To find the pressure that brings the maximum zone-centre phonon frequency without LO shift of MoC (WC type) to 606 cm⁻¹ within 2 cm⁻¹, a series of PET-OMat-S calculations was run in UPET 0.3.1. Calculations are, however, available only at 0, 3, 6, 9 and 12 GPa, so the answer must be drawn from these settings alone.

A first calculation at 9 GPa produces 609 cm⁻¹. To learn how the value responds, a second calculation is carried out at 12 GPa, the first having come out too high. It yields 616 cm⁻¹.

The last step went the wrong way, so the next run is at 6 GPa, on the other side. It gives 601 cm⁻¹. Although the target of 606 cm⁻¹ is bracketed by the results for 6 GPa and 9 GPa, two neighbouring settings, it is not matched within the tolerance by either. The best available is 9 GPa, at 609 cm⁻¹. A linear estimate places the target at about 7.9 GPa.

All the runs discussed in this section are collected below, in order of execution.

```
pressure (GPa)	max. phonon at Γ, no LO shift (cm⁻¹)
9	609
12	616
6	601
```